Finding the biaxial strain in the (100) plane that gives Zr2HfTiO8 (I-42m) a target effective hole mass

At which biaxial strain in the (100) plane does the effective hole mass of Zr2HfTiO8 (I-42m) reach 1.575 mₑ, within 0.010 mₑ? We answer this with PBEsol calculations in VASP 6.6.1. Our choice is restricted to 0, +1, +2 and +3 %, because these are the only settings at which a run can be done.

The starting run at +2 % comes out at 1.681 mₑ.

That is too high, and from a single run we cannot tell which way to go. A second run at 0 % gives 1.579 mₑ.

With this, we are within the tolerance of the target, and no further runs are needed.